This entry searches for the biaxial strain in the (10-10) plane at which Al2SbAs (R3m) has a volume per atom of 26.984 Å³, within 0.060 Å³. All runs use PBE in VASP 6.6.1. Runs are available only at 0, +0.8, +1.6 and +2.4 %.

The search starts at 0 %. The result is 26.824 Å³.

So far the value is too low. The search moves to +0.8 % because stretching a crystal usually gives it more volume. Result: 27.127 Å³.

Settings 0 % and +0.8 % bracket the target of 26.984 Å³. Both miss the tolerance. +0.8 % comes closest, with 27.127 Å³. The target would be reached at about +0.42 % on a straight line between them.